Screening films with (100) faces for a given value of ionisation energy

Among 13 films with (100) faces, the aim is to find a crystal with an ionisation energy of 6.6 eV, within 0.1 eV. The calculations use HSE06@PBE in GPAW and treat one candidate at a time. Before these calculations, the structures were relaxed with PBEsol. Values of the band gap for all candidates come from earlier calculations and are shown here.

```
candidate       crystal structure                     film  band gap (eV)
Te8Se(100)                     C2                   14.8 Å          0.903
Hf5Se2O8(100)                   –  12 Å, Se at the surface          1.303
Si3Ge(100)                 Pmn2_1         11.6 Å, H-capped          1.567
La2AlGaO6(100)               I4/m                   10.8 Å          4.976
Ga3As2P(100)               Pmn2_1                    5.9 Å          0.860
InAlN2(100)                Pmn2_1                    6.6 Å          2.410
YAgTe2(100)               P-42_1m                    3.5 Å          1.830
Al2InAs2P(100)              I-4m2                   10.1 Å          1.273
Si5S2O8(100)                    –   10 Å, S at the surface          1.659
Al3SbAs2(100)                Imm2                    4.1 Å          2.459
MgSiO3(100)                  C2/m                    5.2 Å          4.742
ZrSiO4(100)                 I-4m2                    9.3 Å          4.420
MgPbO2(100)                P4/nmm                    8.0 Å          2.807
```

For films with (100) faces, earlier results indicate that the band gap and the ionisation energy tend to rise together: a larger band gap mostly means a higher ionisation energy. The choice of candidates follows this.

Starting with Al3SbAs2(100), the calculation gives 5.8 eV. This is too low, so a crystal with a larger band gap is next: MgPbO2(100), whose band gap is 2.807 eV. It gives 5.7 eV. Against the rule of thumb, MgPbO2(100) took the result further from the target. The band gap is therefore not all that matters, and the search proceeds. With the value too low, a candidate with a larger band gap follows. ZrSiO4(100), whose band gap is 4.420 eV, gives 6.6 eV. The crystal therefore meets the condition, and no further candidates need to be checked.